Crystals that contain vanadium: selection by effective hole mass

The effective hole mass of 9 crystals that contain vanadium is calculated one by one with PBEsol (CP2K) until one reaches 0.48 mₑ within 0.07 mₑ. From earlier calculations, band gap is already available for each candidate:

```
candidate,band gap (eV)
VSbO4 (P4/nbm),0.494
BiVO4 (P4/nbm),1.381
Ba2VGaO6 (Fm-3m),1.490
LuYV2O8 (I-4),2.611
VCoSi (half-Heusler),0.541
LuV2BiO8 (I-4),2.383
LuYV2O8 (I-4m2),2.873
V2BiSbO8 (P422),0.944
BaSrVGaO6 (F-43m),1.465
```

Among crystals that contain vanadium, those with a larger band gap have mostly had a larger effective hole mass in earlier results, so the search uses band gap as a guide.

1. The first candidate, Ba2VGaO6, gives 1.16 mₑ.
2. Above target, so smaller band gap next: V2BiSbO8, band gap 0.944 eV, gives 0.35 mₑ.
3. To bring the result up, BiVO4 is calculated next, with a larger band gap of 1.381 eV. It gives 0.46 mₑ.

That meets the target of 0.48 mₑ, so this crystal is the one looked for. Stopped after three runs.